### Identifying a crystal with a given band gap among crystals that contain lutetium

We search 12 crystals that contain lutetium for one with a band gap of 1.1 eV to within 0.1 eV. Candidates are calculated one after another using LDA in GPAW. Relaxation of the crystal structures had been carried out earlier, with r2SCAN. As a guide, the known values of the mean atomic mass are listed below for each candidate.

| candidate | mean atomic mass (u) |
|---|---|
| LuAl2InO6 (R3) | 43.97 |
| LuAl3O6 (R3) | 35.19 |
| LuScNb2O8 (P2) | 44.48 |
| LuScTa2O8 (Cm) | 59.15 |
| LaLuAl2O6 (I-42m) | 46.38 |
| LuAlGa2S6 (R3) | 53.38 |
| Lu2YSc3O9 (P3m1) | 47.85 |
| LuAgSe2 (P2_12_12_1) | 110.20 |
| Lu4Se3S (Pm-3m) | 121.11 |
| Lu3Y3Ta2O14 (C2) | 62.61 |
| CsLuTi2O6 (Amm2) | 49.96 |
| LaLuTaNbO8 (P2) | 59.64 |

In crystals that contain lutetium, as earlier results show, those with a higher mean atomic mass mostly have a smaller band gap. The search is directed accordingly. Starting with LuAl3O6, we obtain a band gap of 5.0 eV. This is too high, so a crystal with a higher mean atomic mass comes next: LuAgSe2, whose mean atomic mass is 110.20 u. It gives 1.1 eV. With this result, the crystal sought has been found, after two runs in total.